The aim is a band gap of 5.042 eV (tolerance 0.020 eV) for ZrSiO4 (I4_1/amd), to be reached by adjusting the biaxial strain in the (110) plane. All runs are carried out with the unnamed code at the r2SCAN+D3(BJ) level. No settings other than 0, +1.5, +3 and +4.5 % are available for runs.

A first calculation is made at 0 %, with the result 5.278 eV. The first run was made at an extreme of the available settings, and the value obtained was too high. Only the settings on one side therefore remain, and +1.5 % is taken next. It gives 5.191 eV. The last two runs, joined by a straight line, put the target at roughly +4.1 %. The run is made at +4.5 %, the nearest available setting, and gives 4.886 eV. A straight line through the last two runs reaches the target at about +3.0 %. The nearest available setting, +3 %, gives 5.049 eV. The target of 5.042 eV is thus reached within the tolerance, and the search ends here.